Which of 8 crystals that contain zirconium has a maximum atomic spin moment of 2.598 μB, within 0.040 μB? The maximum atomic spin moment is calculated for one candidate at a time with r2SCAN+rVV10 in the unnamed code. From earlier calculations, the mean nearest-neighbour distance of every candidate is already known:

```
candidate           mean nearest-neighbour distance (Å)
ZrVO4 (Pc)                                        1.890
ZrNiF6 (Fm-3m)                                    1.984
ZrFe6Ge4 (R-3m)                                   2.509
La2ZrCoO6 (Fm-3m)                                 2.155
ZrCoF6 (Fm-3m)                                    2.005
Ba2ZrMnO6 (P4/mmm)                                2.136
ZrVF6 (Fm-3m)                                     2.017
Zr2VWO8 (Cmmm)                                    1.974
```

The choice is guided by earlier results for crystals that contain zirconium. In these, the crystals with a larger mean nearest-neighbour distance mostly also have a larger maximum atomic spin moment.

1. The first candidate is ZrVF6. Its maximum atomic spin moment comes out as 2.202 μB.
2. To raise the result, we choose a larger mean nearest-neighbour distance. The candidate La2ZrCoO6 (2.155 Å) gives 2.587 μB.

No further crystals need to be checked, because this result is within the tolerance. This crystal is the one that was looked for.